## Finding the biaxial strain in the (010) plane that gives Zn2NiCu (Pmmm) a set density

At which biaxial strain in the (010) plane would the density of Zn2NiCu (Pmmm) come to 8.388 g/cm³, within 0.007 g/cm³? We answered this with PET-OMat-S runs in UPET. The available runs covered -2.4, -1.2, 0, +1.2 and +2.4 % and no other settings.

A first run at 0 % gave 8.425 g/cm³.
The value was too high. Since stretching a crystal usually lowers its density, the next run used +1.2 %, which gave 8.385 g/cm³.
That result lay close enough to the target of 8.388 g/cm³, so no further runs were made.
Between the runs, interpolation gave about +1.11 % for exactly 8.388 g/cm³.